We used VASP with PBEsol to work out which pressure gave YZrHf2 (P-6m2) a density of 9.63 g/cm³, allowing 0.01 g/cm³ either way. Only the settings 0, 0.5, 1 and 1.5 GPa are admissible for the calculations.

Our first try was at 0 GPa, which came out at 9.48 g/cm³. Since pressure raises the density, and our value was too low, we went to 0.5 GPa next. It came out at 9.53 g/cm³. Joining the last two results with a straight line pointed to about 1.50 GPa for the target. The run at 1.5 GPa, the nearest available setting, gave 9.64 g/cm³. That fell inside the tolerance, and we were done after three runs.